For Zn2CdS3 (I-4m2), we seek the biaxial strain in the (001) plane that brings the density to 4.338 g/cm³, allowing a deviation of 0.004 g/cm³. The values come from LAMMPS 22 Jul 2025 calculations with Stillinger-Weber. Calculations are available at 0, +0.75, +1.5 and +2.25 % and at no other settings.

At +0.75 %, the starting point, the result is 4.368 g/cm³. The value so far is too high. Since stretching a crystal usually lowers its density, the next setting is +1.5 %, which gives 4.338 g/cm³. With this result inside the tolerance, the search stops here, having taken two runs.